For HfTiO4 (I-4m2), the task is to locate the pressure that gives a minimum direct gap of 3.179 eV, with a tolerance of 0.008 eV. The runs are done with MS2 in GPAW. The crystal structures used here had been relaxed beforehand with LDA. It is worth keeping in mind that the runs are limited to a fixed set of settings, namely 0, 5, 10 and 20 GPa.

The first run, at 0 GPa, gives 3.024 eV.

Since the first run, made at the end of the range, gave a value that was too low, every setting that could raise it lies on the same side. We take 10 GPa next and find 3.114 eV.

Drawing a straight line through the last two results, we expect the target near 17.2 GPa. We run the closest available setting, 20 GPa, and obtain 3.182 eV.

With this value inside the tolerance, the search is complete after three runs.